The task is to find, among 17 crystals of space group F-43m, one with a bulk modulus of 203.1 GPa, to within 8.0 GPa. Each candidate is calculated separately with PBEsol in VASP. Earlier calculations give the mean nearest-neighbour distance for every candidate, as listed below.

```
candidate    mean nearest-neighbour distance (Å)
Cd4SiSnO8                                 1.9465
BaSrZrPdO6                                2.1623
LuYCuOs                                   2.8986
Na2AlIn                                   3.0751
Li2AgSn                                   2.8064
Mg2AlPd                                   2.7714
BeFeNiSi                                  2.3158
LiMgAuSn                                  2.8577
TiAlFeCo                                  2.4836
CsRbAgSbCl6                               2.8523
HfSi4GeN8                                 1.8970
GeSn5N8                                   2.0550
AlAgPtRu                                  2.6657
KAl2Ga                                    3.0267
ZnCoRuGe                                  2.5218
CaY4CdSe8                                 2.7447
CsKNaAlH6                                 2.0725
```

To choose among the candidates, we use what earlier results for crystals of space group F-43m show: a larger mean nearest-neighbour distance mostly comes with a lower bulk modulus.

The search starts with ZnCoRuGe, which gives 218.0 GPa.

The value is too high. A larger mean nearest-neighbour distance should help, so AlAgPtRu (2.6657 Å) is next. Its result is 206.9 GPa.

This crystal is the one that was looked for, so the search ends here.